The question is simple: for which biaxial strain in the (001) plane does the Fermi velocity of Ag3Pt (Cu3Au type) come to 8.59 ×10⁵ m/s, within a margin of 0.01 ×10⁵ m/s? Calculations with MS2 in GPAW supply the answer. Before any of these values were calculated, the structures were relaxed using r2SCAN. Any answer has to come from a short list, since runs are available at 0, +0.75, +1.5 and +2.25 % and nowhere in between.

At 0 %, the starting point, the result is 8.31 ×10⁵ m/s. The search began at an extreme setting, and the result came out too low. That leaves settings on one side only. Trying +0.75 % next gives 8.35 ×10⁵ m/s. That moved in the right direction but fell short, so we go further, to +2.25 %, and get 8.58 ×10⁵ m/s. The result is within the tolerance, so the search finishes after three runs.